Among 11 crystals of space group P3m1, we are looking for one whose maximum zone-centre phonon frequency without LO shift is 641.48 cm⁻¹, to within 20.00 cm⁻¹. Each candidate is calculated in turn with PET-MAD-S 1.6 in UPET. For every candidate, the mean atomic mass is known in advance and listed below.

\begin{tabular}{lr}
\hline
candidate & mean atomic mass (u) \\
\hline
MgCuSe2 & 61.4 \\
Pt7Si2Ge2 & 142.5 \\
CaZn2Cd3S6 & 58.4 \\
AlGa2N3 & 34.7 \\
VGe2B & 51.8 \\
MgPbSe2 & 97.4 \\
ScAl5N6 & 22.0 \\
Ga2SbAs & 84.0 \\
Si5Ge & 35.5 \\
Ga3As2P & 65.0 \\
AlIn5As2P4 & 72.9 \\
\hline
\end{tabular}

Earlier results show that, for crystals of space group P3m1, the maximum zone-centre phonon frequency without LO shift is mostly lower where the mean atomic mass is higher. This is the rule we use to pick candidates.

Our first calculation is for CaZn2Cd3S6, with a result of 368.68 cm⁻¹. We are too low, which points to a crystal with a lower mean atomic mass. With 22.0 u, ScAl5N6 fits, and it gives 844.32 cm⁻¹. From a straight line through the previous two results, the target should sit at a mean atomic mass near 37.5 u. The best match left is Si5Ge, whose mean atomic mass is 35.5 u, and it gives 502.45 cm⁻¹. Drawing a straight line through the last two results, we expect the target near a mean atomic mass of 30.0 u. The closest remaining candidate is AlGa2N3, at 34.7 u, which gives 761.95 cm⁻¹. After four runs, we have to stop here. The results and the search rule point to a mean atomic mass somewhere from 34.7 u to 35.5 u, and no candidate we have not yet tried lies in that window. The nearest we came was AlGa2N3's value of 761.95 cm⁻¹.